Using LDA in VASP 6.6.1, we looked for the biaxial strain in the (001) plane at which the in-plane stress of TiVO4 (I-4m2) comes to −3.322 GPa, allowing a deviation of 0.400 GPa. Calculations are available only at -1.5, -0.75, +0.75 and +1.5 %, so the answer is limited to these settings.

At −1.5 %, the starting point, the result is −4.410 GPa.

The value so far is too low, and since more stretching needs more tensile stress, the next run moved to +0.75 %, which gave 2.558 GPa.

With the target between the values at −1.5 % and +0.75 %, we tried −0.75 %, between the two, which yields −2.313 GPa.

The search ends without a match. The settings −1.5 % and −0.75 % are neighbours, and the target of −3.322 GPa falls between their results, yet both miss the tolerance. The closest result, −2.313 GPa, comes from −0.75 %. Interpolating linearly between the two suggests about −1.11 %.